Among 10 crystals with the cubic perovskite structure, I looked for a density of states near the Fermi level of 0.971 states/eV per atom to within 0.030 states/eV per atom, calculating one candidate at a time with PBE in SIESTA 5.4.2. Before choosing, it helps to look at the mean nearest-neighbour distance of the candidates, which earlier calculations have already supplied. The table below gathers them.

```
candidate  mean nearest-neighbour distance (Å)
BaRuO3                                  2.1943
CaVO3                                   2.0599
BaFeO3                                  2.1440
BaSnN3                                  2.3494
BaMnO3                                  2.1426
KCoF3                                   2.2146
SrMoO3                                  2.1644
BaMoO3                                  2.2040
MoPbO3                                  2.1823
SrFeO3                                  2.0863
```

Among crystals with the cubic perovskite structure, earlier results suggest that a larger mean nearest-neighbour distance mostly goes with a higher density of states near the Fermi level. That gave me a way to choose.

1. The first candidate is SrMoO3, and its density of states near the Fermi level comes out as 0.376 states/eV per atom.
2. Falling short of the target, I turned to a crystal with a larger mean nearest-neighbour distance, BaSnN3 at 2.3494 Å. It gives 1.237 states/eV per atom.
3. The result is above the target, so I picked KCoF3, whose mean nearest-neighbour distance is smaller at 2.2146 Å. It gives 0.980 states/eV per atom.

So this is the crystal the search was meant to find.